We ask at which share of Zr replaced by Ti the density of states near the Fermi level of YZr2Hf (Pmm2) reaches 1.04 states/eV per atom, within 0.01 states/eV per atom, and answer this with AM05 calculations in SIESTA. No settings other than 0, 25, 50, 75 and 100 % were considered in the runs.

At 50 %, the initial run returns 1.19 states/eV per atom.
The value lies above the target. Since one run alone cannot show the direction, we try 25 % next and obtain 1.11 states/eV per atom.
The last two runs, joined by a straight line, point to roughly 3 %. At 0 %, the closest setting available, the value is 1.04 states/eV per atom.
With the result now inside the tolerance, the search ends. It required three runs in all.